For 9 crystals of four elements, a maximum zone-centre phonon frequency without LO shift of 431.13 cm⁻¹ is sought, within 10.00 cm⁻¹. One candidate at a time is calculated, using PET-OMat-S in UPET 0.3.1.

Values of volume per atom from earlier calculations are available for all candidates. They are shown here.

```
candidate          volume per atom (Å³)
Sr2ZnWO6 (Fm-3m)                   13.1
Na2TaNbP4 (C2/m)                   19.5
In4Sb2AsP (Pmm2)                   32.1
W2Mo2Si7Ge (P4mm)                  13.8
Ti4AlCoN2 (P-6m2)                  12.5
Mg2ZnHgS4 (Cm)                     23.3
Ga2In6Te7S (Amm2)                  31.8
NiCuPd2Sn2 (Immm)                  16.8
K2Hg3Ge2Te8 (C2)                   38.9
```

The choice is guided by earlier results for crystals of four elements. In these, a larger volume per atom mostly went with a lower maximum zone-centre phonon frequency without LO shift.

For NiCuPd2Sn2, taken first, a maximum zone-centre phonon frequency without LO shift of 202.74 cm⁻¹ is found. This is too low. So a crystal with a smaller volume per atom is taken next: Ti4AlCoN2, with 12.5 Å³. It gives 573.15 cm⁻¹. The target is placed at a volume per atom of about 14.1 Å³ by a straight line. The nearest candidate left is W2Mo2Si7Ge, with 13.8 Å³. It gives 428.36 cm⁻¹. This crystal meets the requirement. The search is finished after three runs.